Question: at which pressure does the density of SnPbTeSe (P4/mmm) reach 7.787 g/cm³, within 0.030 g/cm³? Answered with LDA calculations in VASP. The available settings are 0, 1, 2, 3 and 4 GPa, and no runs can be made at other values.

Initial setting 0 GPa gives 7.531 g/cm³. So far the result is too low. Because pressure raises the density, the search moves to 2 GPa. The result there is 7.800 g/cm³. That lies close enough to the target of 7.787 g/cm³, and the search stops here after two runs. By interpolation, 7.787 g/cm³ exactly would fall at about 1.90 GPa.